Question: at which share of Te replaced by Se does the lattice parameter c of TaVTe8 (P422) reach 6.418 Å, within 0.020 Å? Calculations with PBE in GPAW are used to answer it. The settings at which a run can be performed are 0, 37.5, 50, 87.5 and 100 %, and no intermediate values are available.

At 0 %, the first calculation yields 6.897 Å. Because the starting setting lies at the edge of the range and its result is too high, the remaining settings all lie on one side. Of these, 37.5 % is run next and yields 6.745 Å. The last step moved the value in the right direction but not far enough. The next run goes further, to 50 %, and gives 6.637 Å. The last two runs define a straight line that meets the target at about 75 %. At 87.5 %, the nearest setting available, the result is 6.471 Å. Fitting a straight line to the last two results puts the target near 99 %. The run is made at 100 %, the nearest available setting, and gives 6.408 Å. This meets the target of 6.418 Å within the tolerance, and the search is complete after five runs.